Among 13 crystals that contain germanium, we search for one with an effective electron mass of 0.181 mₑ, within 0.020 mₑ. Candidates are calculated one at a time with MS2 in VASP 6.6.1. The band gap of each candidate is known from earlier calculations:

| candidate | band gap (eV) |
|---|---|
| SiGe2SnO8 (C2/m) | 2.2 |
| Si3Ge5Sn2 (I-4m2) | 0.4 |
| CsGeCl3 (cubic perovskite) | 1.0 |
| ZrGeO4 (Pmn2_1) | 2.2 |
| HfGeO4 (I-4m2) | 3.2 |
| TiGeO3 (Amm2) | 1.9 |
| Mg2GeO4 (spinel) | 3.4 |
| SiGeO4 (Cmmm) | 3.4 |
| CaGeSn2O6 (P4/mmm) | 2.5 |
| GeS2 (I-42d) | 3.2 |
| HfGeO4 (Cmmm) | 1.9 |
| Cs2PtGe2 (P-3m1) | 0.3 |
| Si2GeO6 (C2) | 5.0 |

The choice is guided by earlier results for crystals that contain germanium: where the band gap is larger, the effective electron mass is mostly larger as well.

First, GeS2 is calculated: 0.772 mₑ. Since the value exceeds the target, Si3Ge5Sn2 follows, with a smaller band gap (0.4 eV) and a result of 0.228 mₑ. This is too high, so a crystal with a smaller band gap is next: Cs2PtGe2, at 0.3 eV. It gives 0.198 mₑ. This is within tolerance of the target, 0.181 mₑ, so this crystal is the one sought. The search took three runs.